To determine which of 8 crystals of space group Pmmm that contain carbon has a volume per atom of 11.0 Å³ (tolerance 0.1 Å³), successive PBEsol calculations were performed in VASP 6.6.1, one candidate at a time. Below, the candidates are listed together with their previously known mean atomic mass.

```
candidate   mean atomic mass (u)
ErTiC4                     43.86
Ta2NbCr3C6                 56.91
YHfC4                      52.57
Nb2CN                      52.96
ErHfC4                     65.63
NbCr5C6                    35.41
TaNb3C4                    63.46
ErZrC4                     51.09
```

In previous work on crystals of space group Pmmm that contain carbon, crystals with a higher mean atomic mass were found for the most part to have a larger volume per atom. This observation informed the order in which candidates were examined. The search started with ErZrC4, yielding 10.2 Å³. The result lies below the target. The next candidate, TaNb3C4, has a higher mean atomic mass (63.46 u) and gave 11.0 Å³. As the value lies within the tolerance, this is the crystal sought, found after two runs.